## Searching among crystals that contain copper for a chosen bulk modulus

This study searches among 10 crystals that contain copper for one with a bulk modulus of 131.9 GPa, to within 5.0 GPa, calculating candidates one by one with PET-OMat-S in UPET 0.3.1.

Earlier calculations provide the formation energy for every candidate. These values are collected in the following table.

```
candidate    structure  formation energy (eV/atom)
Cu5AuSn6         P-3m1                     −0.0564
ZrNbCu2           Pmma                      0.0204
CuAgAuSn          P3m1                      0.0292
ZnCuAgSnSe4         C2                     −0.3773
ZrCuSn2         P4/nmm                     −0.3302
NiCuSn          I4/mmm                     −0.1096
NiCuRu            P3m1                      0.1692
In4CuAu         P4/mmm                     −0.1372
K4CuAs2           R-3m                     −0.3317
Co3Cu5Ru2        P-6m2                      0.1039
```

Previous work on crystals that contain copper indicates that a higher formation energy usually accompanies a higher bulk modulus. This relation helps decide which candidate to try next. Starting with ZrCuSn2, we obtain 91.5 GPa. As the result falls short of the target, we turn to a crystal with a higher formation energy, namely NiCuSn (−0.1096 eV/atom), which yields 119.3 GPa. A straight line through the last two results puts the target at a formation energy of about −0.0096 eV/atom. Of the candidates left, ZrNbCu2 (0.0204 eV/atom) comes nearest, and it gave 132.0 GPa. Its result matches the target of 131.9 GPa within the tolerance, so the search stops after three runs with this crystal.